Using SevenNet-l3i5 in SevenNet, we calculate the volume per atom of Ta2NbSi6 (C222) at several settings of the biaxial strain in the (001) plane, looking for the one that gives 14.364 Å³ within 0.040 Å³. Runs are available at -2, -1, 0, +1 and +2 % and at no other settings.

The first run, at +2 %, gives 15.132 Å³. It helps to recall that stretching a crystal usually gives it more volume. With the value too high, this points us toward +1 %, which gives 14.928 Å³.

A linear estimate from the last two runs points to about -1.8 %. The nearest setting available is -2 %, and there the result is 14.342 Å³. That result is close enough to 14.364 Å³, and we can stop.